Target: a band gap of 0.660 eV, within 0.060 eV, among 13 crystals that contain cadmium. Candidates are computed one by one using r2SCAN+D4 in VASP. All crystal structures had been relaxed with r2SCAN before these calculations.

Each candidate with its known mean atomic mass:

```
candidate,mean atomic mass (u)
ZnCdO2 (I4_1/amd),52.4
Mg2Zn2CdO5 (Imm2),37.2
CaCdAu2 (Heusler),136.6
Zn2Cd3Te4Se (I-4m2),105.7
Zn3Cd3Te4S2 (Pm),92.3
CdTe (rock salt),120.0
Mg5Cd6HgTe6S6 (P31m),81.4
ZnCd9Hg2S12 (Cm),77.6
Cd3Hg3Te4S2 (Pm),126.1
MgCdTeS (P3m1),74.1
ZnCd5O6 (P-6m2),60.3
CdHg3As8 (C222),109.5
ZnCd2SeS2 (I-4m2),72.2
```

The choice is guided by earlier results for crystals that contain cadmium: where the mean atomic mass is higher, the band gap is mostly smaller.

For ZnCd9Hg2S12, the first candidate, the result is 1.274 eV. Above the target, hence CdHg3As8 next, whose mean atomic mass of 109.5 u is higher. Result: 0.000 eV. The last two results, joined by a straight line, suggest a mean atomic mass of roughly 93.0 u. The remaining candidate nearest to it, Zn3Cd3Te4S2 at 92.3 u, yields 0.640 eV. That matches 0.660 eV within tolerance, and this crystal is the one looked for, found after three runs.